# Selecting from crystals of space group I4_1/amd by volume per atom

We search 12 crystals of space group I4_1/amd for one with a volume per atom of 26.55 Å³ (to within 0.50 Å³), calculating candidates one by one with PBEsol in GPAW. For all candidates, the mean atomic mass is known in advance:

```
candidate  mean atomic mass (u)
Cu2OF2                       36
Ge2Sn                        88
MgZnO2                       30
CuCl                         49
SrCu2O2                      49
HfTiSe4                      90
LiAg                         57
HfTiS4                       59
BiO2                         80
AlSb                         74
HfTiO4                       48
Si                           28
```

For crystals of space group I4_1/amd, earlier results suggest that the volume per atom is mostly larger where the mean atomic mass is higher, and the search follows this trend. AlSb comes first, and its volume per atom is 22.21 Å³. The result is below the target. Next is Ge2Sn, with a higher mean atomic mass of 88 u, giving 26.66 Å³. This crystal is the one we were looking for, and the search ends here after two runs.